Calculations with MACE-MPA-0 in MACE are used to find the pressure at which the lattice parameter a of SrHfSnPbO6 (Pmmm) comes to 4.109 Å, allowing a deviation of 0.005 Å. It should be understood that results can be obtained solely at 0, 3, 6, 9 and 12 GPa.

Starting at 9 GPa, one obtains 4.076 Å. At this stage the result is too low. It is known that pressure usually shortens the lattice parameters, and the search therefore moves to 3 GPa, where the value is 4.122 Å.

Drawing a straight line through the two most recent results, one expects the target at roughly 4.7 GPa. At 6 GPa, the nearest setting to this, the value is 4.098 Å. The search ends without a setting that satisfies the tolerance. The closest result, 4.098 Å, belongs to 6 GPa. The target of 4.109 Å lies between the results for 3 GPa and 6 GPa, and a straight line between them meets it at about 4.6 GPa.